# Which biaxial strain in the (100) plane gives Cd4TeSe3 (Cm) the mean nearest-neighbour distance we want

Here's the question. At what biaxial strain in the (100) plane does the mean nearest-neighbour distance of Cd4TeSe3 (Cm) reach 2.6563 Å, within 0.0020 Å? We answer it with PBEsol calculations in VASP. The choices are -1.2, 0, +1.2 and +2.4 %. Those are the only settings we can run.

The first run is at 0 %, and it gives 2.6604 Å.

Our value is too high. Because stretching a crystal usually moves its atoms apart, the next step is −1.2 %. It gives 2.6491 Å.

Look at −1.2 % and 0 %. They are next to each other, and 2.6563 Å lies between their results. But neither is within the tolerance. 0 % is closer, with 2.6604 Å. If we join the two results with a straight line, we reach 2.6563 Å at roughly −0.4 %.